The biaxial strain in the (001) plane is sought at which Cd3SbP (Pmm2) has a mean nearest-neighbour distance of 2.7181 Å, to within 0.0008 Å. The mean nearest-neighbour distance is calculated with PBEsol using VASP 6.6.1. Runs can be performed at -1, -0.5, 0, +0.5 and +1 %, and at no other setting.

A first calculation at 0 % gives 2.7093 Å. It is known that stretching a crystal usually moves its atoms apart. As the value was too low, the search moved to +0.5 %, and the result was 2.7134 Å. A linear estimate based on the last two runs points to about +1.07 %, and the nearest available setting, +1 %, yields 2.7176 Å. The run at +1 % gives 2.7176 Å, which meets the target of 2.7181 Å. The search took three runs.